The aim is to identify the biaxial strain in the (001) plane for which Ta2NbVO10 (Pm) exhibits a volume per atom of 13.095 Å³ within 0.020 Å³. The calculations employ r2SCAN as implemented in VASP 6.6.1. In the present work, only the settings -2.4, -1.6, -0.8 and 0 % were accessible to calculation.

The search starts at 0 % and returns 13.451 Å³. The current value is too high. As stretching a crystal usually gives it more volume, the appropriate next setting is -1.6 %, for which the calculation returned 13.204 Å³. A linear estimate from the last two runs gives about -2.31 %. The nearest setting that can be used is -2.4 %, yielding 13.081 Å³. This value lies within the tolerance, and the search therefore ends after three runs.